## Finding the biaxial strain in the (010) plane that gives MnFe3 (Pmm2) a chosen density

This example asks at which biaxial strain in the (010) plane the density of MnFe3 (Pmm2) equals 9.54 g/cm³, to within 0.02 g/cm³. We answer it by calculations in VASP with PBEsol. Calculations are available only at the following settings: -1.6, -0.8, 0, +0.8 and +1.6 %.

At 0 %, the first calculation gives 9.32 g/cm³.

The value so far is too low. Since stretching a crystal usually lowers its density, the next setting should lie on the side this indicates, so we try −0.8 %. It gives 9.44 g/cm³.

A straight line through the last two runs reaches the target at about −1.47 %. The nearest available setting is −1.6 %, which gives 9.55 g/cm³.

The result lies within the tolerance, so no further runs are needed.